For HfNb2N3 (P-3m1), we look for the pressure at which the density comes to 10.232 g/cm³, allowing a deviation of 0.010 g/cm³. Each run uses r2SCAN in VASP 6.6.1. Calculations are available only at the following settings: 0, 2.5, 5 and 7.5 GPa.

At 5 GPa, the first result is 10.398 g/cm³.

So far the result is too high. We know that pressure raises the density. Following that, the next run uses 2.5 GPa and yields 10.318 g/cm³.

Fitting a straight line to the last two results puts the target at roughly −0.2 GPa. Running at 0 GPa, the nearest setting, gives 10.236 g/cm³.

Here the result meets the target within the tolerance, and the search is complete after three runs.